Sought is the share of Tl replaced by Mg at which YTl (CsCl type) has an entropy at 298 K of 49 J/(K·mol of atoms) (within 1 J/(K·mol of atoms)). Calculations with PBEsol in VASP 6.6.1 are used for this. Only the settings 0, 33.3, 66.7 and 100 % can be used for the runs.

A first run at 66.7 % gives 41 J/(K·mol of atoms). Too low a value is found, but one run does not show the direction. A second run at 0 % gives 50 J/(K·mol of atoms). The result lies close enough to the target, and no further runs are needed. In total, two runs were made.